Which of 9 crystals of space group Pm-3m has a mean nearest-neighbour distance of 2.200 Å, within 0.020 Å, is determined with revPBE in GPAW, the mean nearest-neighbour distance being calculated for one candidate at a time. The mean atomic mass of each candidate is already known and is listed below.

\begin{tabular}{lr}
\hline
candidate & mean atomic mass (u) \\
\hline
Y3InC & 79 \\
Hf4CN3 & 96 \\
Ge & 73 \\
ZrTi3N4 & 36 \\
MgNi3B & 42 \\
Zr4CN3 & 52 \\
MgNi3C & 42 \\
Y3GaC & 70 \\
Ti4CN3 & 31 \\
\hline
\end{tabular}

Among crystals of space group Pm-3m, a larger mean nearest-neighbour distance is mostly seen where the mean atomic mass is higher, according to earlier results. This guides the selection.

1. A mean nearest-neighbour distance of 2.677 Å is obtained for the first candidate, Y3InC.
2. The result exceeds the target, and a candidate with a lower mean atomic mass is therefore chosen, namely ZrTi3N4 (36 u). It yields 2.188 Å.

This crystal is therefore the one sought, and the search is ended.